Finding the strain along [001] under uniaxial stress that gives ZnIn2O4 (spinel) a target density

This entry searches for the strain along [001] under uniaxial stress at which ZnIn2O4 (spinel) has a density of 6.551 g/cm³, within 0.004 g/cm³. All runs use WC in SIESTA. Runs are available only at -2.4, -1.2, 0, +1.2 and +2.4 %.

The search starts at −2.4 %. The result is 6.637 g/cm³. The value so far is too high. Since stretching a crystal usually lowers its density, the next setting is 0 %. It gives 6.597 g/cm³. By a straight line through the last two results, the target lies near +2.8 %. So the next run is at +2.4 %. It gives 6.549 g/cm³. This is within the tolerance. The search ends.